Target: a band gap of 2.54 eV, with a tolerance of 0.06 eV, from a pool of 8 crystals of the CdI2 type. We calculate candidates one by one with HSEsol in the unnamed plane-wave code. The atoms sit where a prior r2SCAN+D3(BJ) relaxation put them.

Here is the mean atomic mass of every candidate, which we know beforehand.

```
candidate	mean atomic mass (u)
NiO2	30.2
PdSe2	88.1
ZrS2	51.8
ZrSe2	83.1
HfTe2	144.6
PdTe2	120.5
HfSe2	112.1
NiSe2	72.2
```

In earlier results for crystals of the CdI2 type, the band gap was mostly smaller where the mean atomic mass was higher. This tells us which candidate to try next.

First up is PdTe2, which gives 0.00 eV.

The result falls short, so we pick NiO2, whose mean atomic mass is lower at 30.2 u. We get 2.52 eV.

The search stops with this crystal, since it is the one we were looking for.